Using Quantum ESPRESSO 7.5 with PBEsol, several runs were made to find the biaxial strain in the (001) plane at which ZnS (zinc blende) has a phonon-limited electron mobility at 300 K normal to the strained plane of 445.47 cm²/(V s), allowing a difference of 2.00 cm²/(V s). The mobility also draws on other calculations: HSE06 bands from VASP, and GGA electron–phonon couplings from Quantum ESPRESSO. No settings other than -1.2, 0, +1.2 and +2.4 % can be used in the calculations.

Starting at 0 %, the calculated value is 459.38 cm²/(V s).

So far the value is too high, and one run cannot tell which way to go. The second run, at -1.2 %, gives 471.73 cm²/(V s).

A linear estimate from the last two runs gives about +1.4 %. The next run is therefore made at +1.2 %, the nearest available setting, and gives 446.04 cm²/(V s).

This meets the target of 445.47 cm²/(V s) within the tolerance, and the search ends.